The aim is to find the thickness of a hydrogen-capped film with (110) faces at which the ionisation energy of SiC (zinc blende) comes to 5.052 eV, within 0.008 eV, using WC calculations in Quantum ESPRESSO. The crystal structures had been relaxed with r2SCAN before these calculations. Calculations can be carried out only at the following settings: 4.6, 6.2, 7.7 and 9.2 Å.

The search starts at 6.2 Å, which gives 5.132 eV.

A second run at 9.2 Å is needed, as the value is too high and one point does not show the direction. It gives 5.057 eV.

This is within the tolerance of the target, and the search ends.